Using PBEsol+D3 in SIESTA, we will search for the biaxial strain in the (010) plane at which the minimum direct gap of ZnSiO3 (Imm2) comes to 2.706 eV, allowing a deviation of 0.010 eV. As a preparation step, all crystal structures were relaxed with PBEsol. Keep in mind that runs can only be done at the following settings: -2, -1, 0, +1 and +2 %.

Our first try is at +1 %, and it gives 2.585 eV. Too low so far. One run is not enough to tell the direction, so the next calculation is at 0 %, giving 2.650 eV. Using a straight line through the two latest results, the estimate is about −0.9 %. The closest setting we can use is −1 %, and it yields 2.708 eV. That is within the tolerance, so −1 % is the answer, with 2.708 eV after three runs.